We search 13 crystals that contain oxygen for a volume per atom of 10.86 Å³, within 0.20 Å³, calculating one candidate at a time with PBEsol in the unnamed plane-wave code. Our starting point is the mean atomic mass of each candidate, listed below.

```
candidate            mean atomic mass (u)
Ba2CaSn3O9 (Cmmm)                    54.3
V2GeO4F2 (Pnma)                      30.7
CoSnO3 (R-3)                         45.1
LaGdCuO4 (Cmcm)                      60.5
CuSiO3 (Cm)                          27.9
LaZnPO (P4/nmm)                      62.8
InBiO3 (R3c)                         74.4
ZnMoO4 (P2/c)                        37.6
BiSbAsPO8 (Pm)                       47.1
MgZn4O5 (C2/m)                       36.6
Zr3VO8 (Pm-3m)                       37.7
Ba2Nb3PbO9 (P4/mmm)                  60.3
ZrHf2TiO8 (Amm2)                     52.0
```

For crystals that contain oxygen, earlier results link a higher mean atomic mass to a larger volume per atom in most cases. We let this steer the search. The first candidate is Ba2Nb3PbO9. It gives 13.40 Å³. Too high. A lower mean atomic mass should help, so we try CoSnO3 (45.1 u) and get 11.21 Å³. We need a lower value, so we choose ZnMoO4, with a lower mean atomic mass of 37.6 u. Its result is 10.81 Å³. After three runs, ZnMoO4 reaches 10.81 Å³ and meets the target.